A target mean nearest-neighbour distance among crystals of three elements

Using UPET at the PET-OMat-S level, we looked for a crystal among 14 crystals of three elements whose mean nearest-neighbour distance is 2.04 Å, within 0.04 Å, one calculation at a time. The table lists the known mean atomic mass of every candidate.

```
candidate            mean atomic mass (u)
Mg5Se2S3 (R3m)                         38
CsPbCl3 (I4/mcm)                       89
RbBSe3 (P2_1/c)                        67
ScAlO3 (R32)                           24
CdSn2Cl6 (P-31m)                       63
Co2IrRu (C2/m)                        103
EuCO3 (R3m)                            42
Mg5SeS4 (Cm)                           33
Zr2InTe3 (P-3m1)                      113
Ti2CN (P-6m2)                          30
ZrRu2N3 (I4/mmm)                       56
Sn4PbTe5 (I4/mmm)                     132
Ni3Ru2Si10 (I4/mmm)                    44
Al3InSb4 (Pm-3m)                       85
```

Among earlier results for crystals of three elements, those with a higher mean atomic mass mostly have a larger mean nearest-neighbour distance, which guides the choice here. The first candidate is CdSn2Cl6, with a mean nearest-neighbour distance of 2.74 Å. The result is above the target, so we moved to ScAlO3, whose mean atomic mass is lower at 24 u. It gives 1.97 Å. A straight line through the last two results puts the target at a mean atomic mass of about 28 u. Of those left, Ti2CN comes nearest (30 u), and it gives 2.06 Å. This crystal matches the target of 2.04 Å, and the search stops.